The question is which of 14 crystals that contain germanium has a maximum zone-centre phonon frequency without LO shift of 168 cm⁻¹, within 20 cm⁻¹. The maximum zone-centre phonon frequency without LO shift is calculated with MACE-MPA-0 in MACE, one candidate at a time.

Values of the mean nearest-neighbour distance from earlier calculations are available for all candidates and are given in the table.

\begin{tabular}{lr}
\hline
candidate & mean nearest-neighbour distance (Å) \\
\hline
HfGeO4 (P-4m2) & 1.94 \\
YInGeSe4 (I-4m2) & 2.82 \\
ZrCo5RuGe6 (Cmm2) & 2.45 \\
VGaGeC (P3m1) & 2.15 \\
HfGeN2O (I4mm) & 1.91 \\
CoNi2IrGe4 (Pm) & 2.39 \\
GeSe2 (I-42d) & 2.40 \\
CoNi3SiGe (P3m1) & 2.34 \\
TiWSi2Ge2 (C2) & 2.58 \\
TaGe (rock salt) & 2.62 \\
Si2GeSn (P3m1) & 2.44 \\
FeNiGe2O6 (R-3) & 1.93 \\
Co2Pt2GePb (P-6m2) & 2.51 \\
ZnGeN2 (P3m1) & 1.90 \\
\hline
\end{tabular}

Earlier results for crystals that contain germanium show that those with a larger mean nearest-neighbour distance mostly have a lower maximum zone-centre phonon frequency without LO shift, and this trend guided the choice.

A calculation for TiWSi2Ge2, the first candidate, yields 356 cm⁻¹.

This is too high, so a crystal with a larger mean nearest-neighbour distance is taken next: YInGeSe4, with a mean nearest-neighbour distance of 2.82 Å. It gives 179 cm⁻¹.

This crystal is therefore the one that was sought, and the search ended there.